At which biaxial strain in the (001) plane does GaBP2 (P-4m2) reach a band gap of 0.396 eV, within 0.020 eV? We answer that by running AM05 calculations in VASP. Keep in mind that the choices are 0, +1, +2 and +3 %. We can't do a run at any other setting.

First try: +2 %, which gives 0.552 eV. That's too high, and from one run we can't tell which way to go, so we try 0 %. It gives 0.253 eV. The linear estimate from the last two runs puts the target at about +1.0 %. At +1 %, the nearest option, we get 0.404 eV. This is close enough to 0.396 eV, within the tolerance, so the search is done after three runs.